### Protocol: setting the maximum zone-centre phonon frequency without LO shift of BN (P6_3/mmc) through the strain along [1-100] under uniaxial stress

The aim of this experiment is to find the strain along [1-100] under uniaxial stress at which BN (P6_3/mmc) has a maximum zone-centre phonon frequency without LO shift of 1341.2 cm⁻¹, with a tolerance of 3.0 cm⁻¹. The runs use rev-vdW-DF2 in Quantum ESPRESSO 7.5. We can perform runs at -1, 0, +1 and +2 %, but at no other settings.

Run 1 is made at −1 %. It gives 1384.3 cm⁻¹. The value obtained at the extreme setting used first is too high. This leaves only the settings on one side to be examined, beginning with 0 %, for which the calculation gives 1355.2 cm⁻¹. The value moved toward the target but did not reach it. Going further, to +2 %, gives 1327.1 cm⁻¹. A straight line through the last two runs reaches the target at about +1.0 %. The nearest available setting is +1 %, which gives 1341.2 cm⁻¹. The deviation from the target is now within the tolerance. The search therefore ends after four runs.